**Finding the share of Se replaced by Te that gives InCuSeS (P1) a target lattice parameter b**

We want the share of Se replaced by Te at which InCuSeS (P1) has a lattice parameter b of 7.073 Å, to within 0.010 Å. The runs use r2SCAN in the unnamed code. The available settings are 0, 25, 50, 75 and 100 %. There are no runs at any other setting.

The first calculation, at 75 %, yields 7.118 Å. That is too high, and one run does not tell us which way to go. So a second run at 25 %: it gives 7.003 Å. Draw a straight line through the last two points: it hits the target near 55 %. We take 50 %, the closest setting, and get 7.071 Å. That is within the tolerance, so the search stops here.

Written out in one place, the runs above in the order they were made:

| share replaced (%) | b (Å) |
|---|---|
| 75 | 7.118 |
| 25 | 7.003 |
| 50 | 7.071 |